The objective was a density of 4.27 g/cm³ (tolerance 0.01 g/cm³) for Sc3InB (Pm-3m), adjusted through the share of In replaced by Sn. Runs were done in SIESTA 5.4.2 with PW91. Runs were restricted to 0, 33.3, 66.7 and 100 %.

The starting point was 0 %. The result was 4.21 g/cm³. Since the first run was already at the limit of the range and gave too low a value, the remaining settings all lay in one direction. 66.7 % was selected next. Result: 4.32 g/cm³. By linear estimate from the two latest runs, the target lay near 36 %. The next run used 33.3 % and gave 4.27 g/cm³. This was within the tolerance, and the search ended after three runs.